### The band gap across crystals of space group C222 and the search for a match

Among 10 crystals of space group C222, we look for one with a band gap of 4.96 eV, within 0.20 eV, calculating the band gap with optB88-vdW in CP2K 2026.2 for one candidate at a time. We used structures that had previously been relaxed with PBE. The mean atomic mass is already known for every candidate and is listed below.

| candidate | mean atomic mass (u) |
|---|---|
| WMo2Si6 | 60 |
| Sn2CO6 | 38 |
| Hf3TiSi8 | 67 |
| Ta2NbSi6 | 69 |
| Ta2NbAl6 | 69 |
| Si2SnO6 | 30 |
| ZrSi2O6 | 27 |
| HfSi2O6 | 37 |
| HfTi3Si8 | 46 |
| TiSi2O6 | 22 |

Among crystals of space group C222, a higher mean atomic mass has mostly gone together with a smaller band gap in earlier results. This trend guides which candidate we try next. The search starts with Hf3TiSi8, which gives 0.00 eV. To bring the result up, we pick a crystal with a lower mean atomic mass, namely ZrSi2O6 (27 u), and obtain 4.97 eV. This meets the target of 4.96 eV within the tolerance, so the search ends with this crystal.